The density of MnSnO3 (R-3) as a function of biaxial strain in the (0001) plane

To pin down the biaxial strain in the (0001) plane at which MnSnO3 (R-3) had a density of 6.09 g/cm³, within 0.02 g/cm³, a series of rigid-ion Morse runs was made in LAMMPS 22 Jul 2025. Only a fixed set of settings was available for the simulations: -3, -1.5, 0, +1.5 and +3 %.

At +1.5 %, the starting point, the result was 5.94 g/cm³. The value so far was too low. Since stretching a crystal usually lowers its density, the next run used 0 %, which gave 6.05 g/cm³. The change was in the right direction but too small, so -1.5 % was tried next and gave 6.16 g/cm³. Neither of the two neighbouring settings, -1.5 % and 0 %, gave a result within the tolerance, even though 6.09 g/cm³ lay between their values. The best of them was 0 %, with 6.05 g/cm³. A straight line between the two results met the target at roughly -0.5 %.